Aim of this experiment: find the strain along [111] under uniaxial stress that brings the minimum direct gap of CsAu (CsCl type) to 1.01 eV (tolerance 0.01 eV). Method: PBEsol, as implemented in Elk. All structures come from a preceding relaxation carried out with LDA. Keep in mind that calculations are possible at -2.25, -1.5, -0.75 and 0 % and at no other settings.

At −1.5 %, the first calculation gives 1.04 eV. This is too high, and one point alone does not tell us which way to move. The second run, at −0.75 %, gives 1.07 eV.

Drawing a straight line through the last two results, we expect the target near −2.25 %. The closest setting we can use is −2.25 %. It gives 1.01 eV. That is close enough to the target, and no further run is needed.